The task is to find, among 8 point defects in crystals that contain magnesium, one with a defect formation energy of 7.443 eV to within 0.100 eV. I run r2SCAN in GPAW 26.7.0 for one candidate after another. Earlier calculations provide the outward shift of the neighbours for all candidates, as follows.

```json
[
  {"candidate": "KMgF3", "crystal structure": "cubic perovskite", "defect": "K vacancy, cell of 39 atoms", "mean outward shift of neighbours (Å)": 0.1},
  {"candidate": "Mg2BeSeS2", "crystal structure": "P3m1", "defect": "Be vacancy, cell of 23 atoms", "mean outward shift of neighbours (Å)": 0.3},
  {"candidate": "MgGeCS", "crystal structure": "Pmm2", "defect": "S-on-Ge antisite, cell of 32 atoms", "mean outward shift of neighbours (Å)": -0.2},
  {"candidate": "CaMg3H8", "crystal structure": "Immm", "defect": "Mg vacancy (site 2 of 2), cell of 23 atoms", "mean outward shift of neighbours (Å)": -0.1},
  {"candidate": "MgAlB4", "crystal structure": "Immm", "defect": "Al vacancy, cell of 23 atoms", "mean outward shift of neighbours (Å)": 0.0},
  {"candidate": "Mg2Ge", "crystal structure": "antifluorite", "defect": "Ge-on-Mg antisite, cell of 24 atoms", "mean outward shift of neighbours (Å)": 0.0},
  {"candidate": "LiMgAs", "crystal structure": "half-Heusler", "defect": "Mg vacancy, cell of 23 atoms", "mean outward shift of neighbours (Å)": 0.1},
  {"candidate": "Mg8SiGe3", "crystal structure": "Pm-3m", "defect": "Si-on-Ge antisite, cell of 24 atoms", "mean outward shift of neighbours (Å)": 0.0}
]
```

For point defects in crystals that contain magnesium, earlier results link a larger outward shift of the neighbours to a higher defect formation energy in most cases. I pick candidates with this in mind. First I calculate the Ge-on-Mg antisite in Mg2Ge and get 1.129 eV. Since this falls short, the next candidate should have a larger outward shift of the neighbours. I choose the K vacancy in KMgF3, at 0.1 Å, and get 7.405 eV. The result lies within the tolerance, so this crystal is the one sought.